Which of 12 crystals that contain nitrogen has a density of 3.86 g/cm³, within 0.30 g/cm³? The density was calculated with LAK in VASP, one candidate at a time.

For each candidate the mean atomic mass is already known. It is listed here.

\begin{tabular}{lr}
\hline
candidate & mean atomic mass (u) \\
\hline
ScAlN2 (P4/mmm) & 24.99 \\
GaN (NiAs type) & 41.87 \\
Zr2NbCN2 (Imm2) & 52.56 \\
GaAl3N4 (P-43m) & 25.84 \\
MgGeN2 (Pna2\_1) & 31.24 \\
PtN2 (Pa-3) & 74.36 \\
In5Sb3N2 (I-4m2) & 96.74 \\
TaV2N3 (R32) & 54.14 \\
InBN2 (P-4m2) & 38.41 \\
InAlN2 (P3m1) & 42.45 \\
Y6ScInN8 (R-3m) & 50.33 \\
VWN2 (Pmm2) & 65.70 \\
\hline
\end{tabular}

Earlier data on crystals that contain nitrogen point the way here. Those with a higher mean atomic mass mostly show a higher density.

Starting with GaN, the calculated density is 7.10 g/cm³.

That is too high, so a crystal with a lower mean atomic mass comes next: GaAl3N4, with a mean atomic mass of 25.84 u. It gives 3.97 g/cm³.

That settles it. This crystal is the one looked for, after two runs in total.